This search looks for a crystal with a formation energy of -0.662 eV/atom, within 0.100 eV/atom, among 13 crystals that contain titanium. The formation energy is calculated with PBEsol in CP2K 2026.2, one candidate at a time. Each candidate has a mean nearest-neighbour distance from earlier calculations. These values are collected in the following table.

```
candidate    structure  mean nearest-neighbour distance (Å)
TiMo2N3          P-6m2                                2.144
ZrTiRe4         P6_3mc                                2.698
TiNbIr6          P-6m2                                2.707
Ti3PtSi4            Pm                                2.472
Ti3SnO8           P3m1                                1.809
Ti2VGe6           C222                                2.640
Hf3TiO8           Immm                                2.007
TiO2            rutile                                1.948
TiSi2GeN4O2         P1                                1.725
Ca2ZrTiO6         Pmm2                                2.005
TiSnPb2O6         P4mm                                2.064
Ba2HfTiO6       P4/mmm                                2.177
TiPd         CsCl type                                2.718
```

Earlier results cover crystals that contain titanium. They show that a larger mean nearest-neighbour distance mostly comes with a higher formation energy. The workflow uses this to pick candidates. The first calculation is for Ti2VGe6. The formation energy is -0.381 eV/atom. The result lies above the target. The search moves to a smaller mean nearest-neighbour distance. The next candidate is Ti3PtSi4, with 2.472 Å. It yields -0.660 eV/atom. This is the crystal the search was looking for. It was found after two runs.